# Selecting among crystals of space group Imm2 that contain cobalt a crystal with a prescribed longitudinal speed of sound

From 13 crystals of space group Imm2 that contain cobalt, a crystal is to be identified whose longitudinal speed of sound is 6.09 km/s, within 0.07 km/s. The longitudinal speed of sound is obtained one candidate at a time from PET-OMat-S calculations in UPET. The table below lists the mean atomic mass of each candidate, which is already known.

```
candidate      mean atomic mass (u)
CoNiPtSi6                      53.5
TiTaAl8Co2                     46.9
CoCuRu                         74.5
AlCo2Cu2                       54.4
Co2Ni2PdSi10                   41.5
CoNiPt                        104.2
Li3CoNi5Ge3                    49.3
Li3Co4Ni2Ge3                   49.3
FeCoNi                         57.8
CoCuAg                         76.8
MnFe2Co                        56.4
CoNi3RuSi10                    41.1
Al6Co2NiPtRh2                  61.6
```

Among crystals of space group Imm2 that contain cobalt, the longitudinal speed of sound has in earlier results mostly fallen as the mean atomic mass rises, and the search is guided accordingly.

1. The first candidate is FeCoNi, whose longitudinal speed of sound comes out as 5.50 km/s.
2. As the value falls short of the target, the next candidate should have a lower mean atomic mass. This is Co2Ni2PdSi10, at 41.5 u, which gives 6.28 km/s.
3. A straight line through the last two results puts the target at a mean atomic mass of about 45.5 u. Of the crystals left, TiTaAl8Co2 comes nearest, with 46.9 u. It gives 6.07 km/s.

The search is thus complete: this crystal meets the requirement within the tolerance.